**Finding the biaxial strain in the (0001) plane at which Al2SbAs (R3m) reaches a target minimum direct gap**

The question is at which biaxial strain in the (0001) plane the minimum direct gap of Al2SbAs (R3m) reaches 0.96 eV, within 0.01 eV. We answer it with HSE06@PBE calculations in GPAW. Before these calculations, the structures had been relaxed with PBE. The settings we can actually compute are -1.6, -0.8, 0, +0.8 and +1.6 %, and no others.

The first run, at +1.6 %, gives 0.84 eV.

The first run used a setting at the end of the range. Its result was too low. Only settings on one side remain. The next run uses 0 %. It gives 0.96 eV. That is within the tolerance, so the search stops here.